The task is to find the biaxial strain in the (100) plane at which SrCrO2 (P4/mmm) has a volume per atom of 14.052 Å³, to within 0.030 Å³. The calculations use r2SCAN in VASP. The choice of settings is limited to -1, 0, +1 and +2 %.

A first run at -1 % returns 13.404 Å³. It is known that stretching a crystal usually gives it more volume. The value so far is too low, so the next run uses 0 %, with a result of 13.618 Å³.

A straight line through the last two points hits the target at about +2.0 %. At +2 %, the closest available, we obtain 14.053 Å³. The result lies within the tolerance, and the target of 14.052 Å³ is met after three runs.